Which of 8 crystals of space group P4mm reaches a minimum direct gap of 1.117 eV, within 0.050 eV? We answer by computing candidates in turn with TPSS in Quantum ESPRESSO 7.5. Before computing these properties, we relaxed each structure with PBEsol. Each candidate is listed with its known mean atomic mass.

```json
[
  {"candidate": "SrHfS3", "mean atomic mass (u)": 72.5},
  {"candidate": "Ba3ZrTi2O9", "mean atomic mass (u)": 49.5},
  {"candidate": "WMoO6", "mean atomic mass (u)": 47.0},
  {"candidate": "MgHfS3", "mean atomic mass (u)": 59.8},
  {"candidate": "BaTiO3", "mean atomic mass (u)": 46.6},
  {"candidate": "SrTiO3", "mean atomic mass (u)": 36.7},
  {"candidate": "BaHfS3", "mean atomic mass (u)": 82.4},
  {"candidate": "SrMg2N2", "mean atomic mass (u)": 32.8}
]
```

Previous results on crystals of space group P4mm indicate that the minimum direct gap is mostly smaller where the mean atomic mass is higher. The search relies on this trend.

The first candidate is SrTiO3. Its minimum direct gap comes out as 2.517 eV.

The result is too high. We therefore pick a crystal with a higher mean atomic mass: SrHfS3, at 72.5 u. It gives 1.343 eV.

A straight line through the last two results puts the target at a mean atomic mass of about 79.4 u. Among the remaining candidates, BaHfS3 comes nearest, at 82.4 u. It gives 1.106 eV.

This lies within the tolerance, so this crystal is the one looked for.